For WS2 (single layer), which biaxial strain in its plane gives a mean nearest-neighbour distance of 2.413 Å within 0.001 Å? Calculations with r2SCAN in VASP answer this. Results can be obtained only for 0, +1, +2 and +4 %.

Run 1 at 0 % gives 2.406 Å.

Current result: too low. From physics, stretching a crystal usually moves its atoms apart. So the search moves to +1 %. Result: 2.413 Å.

2.413 Å at +1 % is close enough to 2.413 Å. The search ends after two runs.